Search of crystals that contain tellurium for a given band gap

Which of 11 crystals that contain tellurium has a band gap of 1.504 eV, within 0.080 eV? Candidates are calculated one by one with HSE06 in VASP 6.6.1. Structures were relaxed beforehand with PBEsol.

Available beforehand: mean atomic mass for every candidate.

| candidate | mean atomic mass (u) |
|---|---|
| AgSbTe2 (R-3m) | 121.21 |
| Cs2TeCl6 (Fm-3m) | 67.35 |
| InTlTe2 (I4/mcm) | 143.60 |
| Ge4SnTe3Se2 (Cm) | 95.00 |
| NaLiGa2Te4 (P-42c) | 84.97 |
| Cu4Hg2GeSnTe8 (Amm2) | 116.72 |
| BaAl2Te4 (I422) | 100.24 |
| HfTeF2 (P4/mmm) | 86.02 |
| CaCu2GeTe4 (Aem2) | 93.77 |
| Hg5Te2Se2S (R3m) | 144.82 |
| In4Te3S (Pm) | 109.27 |

Earlier results for crystals that contain tellurium show that a higher mean atomic mass mostly comes with a smaller band gap. This guides the choice of candidate.

The first crystal calculated is Cu4Hg2GeSnTe8, with a band gap of 0.229 eV.

The result is below target, so HfTeF2, with a lower mean atomic mass of 86.02 u, is next. It gives 0.615 eV.

Result too low. Next candidate Cs2TeCl6, mean atomic mass 67.35 u, lower than before. Result 3.440 eV.

From a linear estimate, the target lies at a mean atomic mass of about 80.14 u. NaLiGa2Te4 has 84.97 u and yields 1.627 eV.

Search closed without a match. From the results so far and the selection rule, the wanted crystal should have a mean atomic mass between 84.97 u and 86.02 u, but none of the untried candidates falls in that range. Closest result: 1.627 eV for NaLiGa2Te4.